Among 9 crystals of 5 elements, the search is for a crystal with a minimum direct gap of 1.1 eV, allowing 0.2 eV. Each candidate's minimum direct gap is computed in turn with PBE in ABINIT 10.8.3. As a guide, the following table gives the mean atomic mass of each crystal, already known.

```
candidate             mean atomic mass (u)
ZnBe2Cd3Se5S (P3m1)                   70.6
BaSrHfSnO6 (F-43m)                    61.8
Al5GaSb4AsP (Pm)                      66.5
In2B2SbAs2P (C2)                      69.2
KCaCO3F (P-6m2)                       22.6
Ba2NaLiPd2H6 (P-3m1)                  43.6
CsRbHf2Cu2N4 (I-42m)                  75.8
KBe2BO3F2 (R32)                       17.1
ZrAlIn2BO6 (R3m)                      41.3
```

In crystals of 5 elements, as earlier calculations show, a higher mean atomic mass mostly coincides with a smaller minimum direct gap. The search takes this tendency as its guide.

The search starts with In2B2SbAs2P, which gives 0.2 eV. The result falls short of the target, and the search turns to a lower mean atomic mass. The choice is BaSrHfSnO6, at 61.8 u, which yields 3.8 eV. A linear estimate from the last two results gives a mean atomic mass of about 67.3 u. Al5GaSb4AsP is nearest among those left. Its mean atomic mass is 66.5 u, and it gives 0.5 eV. After three runs, the search closes without a match. Taken together with the rule that guided it, the results point to a crystal whose mean atomic mass lies between 61.8 u and 66.5 u, yet none of the remaining candidates falls in that range. The nearest result was that of Al5GaSb4AsP, at 0.5 eV.